Among 12 crystals that contain lanthanum, one with a formation energy of -3.7177 eV/atom, within 0.1000 eV/atom, is sought. Candidates are calculated one at a time with vdW-DF-cx in SIESTA 5.4.2.

The mean nearest-neighbour distance of the candidates, taken from earlier calculations, is listed below.

```
candidate,structure,mean nearest-neighbour distance (Å)
LaSbO3,R3m,2.096
LaSc2AlO6,R3,2.004
LaCl3,P6_3/m,2.949
LaYCl6,P-6,2.853
K3LaCl6,Fm-3m,3.025
LaAgO3,cubic perovskite,2.202
LaIn3,Cu3Au type,3.346
LaIrGe,I4_1md,2.686
LaAlGe,I4_1md,2.743
Ba2LaRuO6,P-1,2.159
LaLuO3,I4/mcm,2.220
LiLaSO,P4/nmm,2.415
```

In earlier results for crystals that contain lanthanum, mean nearest-neighbour distance and formation energy mostly rise together, a larger mean nearest-neighbour distance coming with a higher formation energy. The next candidate is chosen accordingly.

1. The first candidate is Ba2LaRuO6, with a formation energy of -2.6715 eV/atom.
2. This is more than the target, which points toward a smaller mean nearest-neighbour distance. LaSc2AlO6, with 2.004 Å, gives -3.7034 eV/atom.

The search therefore ends here with the crystal sought.